# Candidates for a given minimum direct gap among crystals that contain cadmium

Among 12 crystals that contain cadmium, a crystal with a minimum direct gap of 1.01 eV, within 0.08 eV, is sought. Candidates are calculated one after the other with SCAN in VASP.

Earlier calculations provide the formation energy of every candidate, as shown below.

| candidate | structure | formation energy (eV/atom) |
|---|---|---|
| Mg2BeCd2HgSe6 | Pm | −0.8565 |
| KCdCClO3 | P-6m2 | −1.6725 |
| Ga2CdS4 | I-4 | −0.8158 |
| CdSiAs2 | I-42d | −0.1676 |
| Mg2BeCd2HgS6 | Pm | −1.0052 |
| Sc2CdS4 | I-4 | −1.5578 |
| ZnCdTe2 | P-4m2 | −0.4656 |
| Cd4SeS3 | P3m1 | −0.7499 |
| Cd4Te3Se | P3m1 | −0.5194 |
| Al2CdS4 | I-4 | −1.1767 |
| CdSe | wurtzite | −0.6938 |
| CsLuCdSe3 | Cmcm | −1.4975 |

Among crystals that contain cadmium, a higher formation energy has mostly been found together with a smaller minimum direct gap in earlier results. The choice of the next candidate is guided by this.

A first calculation was made for ZnCdTe2, giving 1.16 eV.

The last result lies above the target, which points to a crystal with a higher formation energy. CdSiAs2, at −0.1676 eV/atom, produces 1.02 eV.

With 1.02 eV, CdSiAs2 meets the target. In total, two runs were made.